## Strain along [100] under uniaxial stress needed for a target mean nearest-neighbour distance of ZrS2 (Pca2_1)

Task: set the strain along [100] under uniaxial stress so that the mean nearest-neighbour distance of ZrS2 (Pca2_1) is 2.521 Å, within 0.001 Å. Method: PBEsol. Program: ABINIT 10.8.3. Calculations can be done at -1.5, -0.75, 0, +0.75 and +1.5 % and at no other setting.

The search starts at 0 %. The result is 2.515 Å.

The value is too low. We know that stretching a crystal usually moves its atoms apart. So we move to +0.75 %. The result is 2.519 Å.

The step helped, but more is needed. At +1.5 %, the run gives 2.524 Å.

Settings +0.75 % and +1.5 % are neighbours. Their results bracket 2.521 Å, but neither lies within the tolerance. No setting in between is available. Best result: +0.75 %, with 2.519 Å. Estimate from a straight line: about +1.05 %.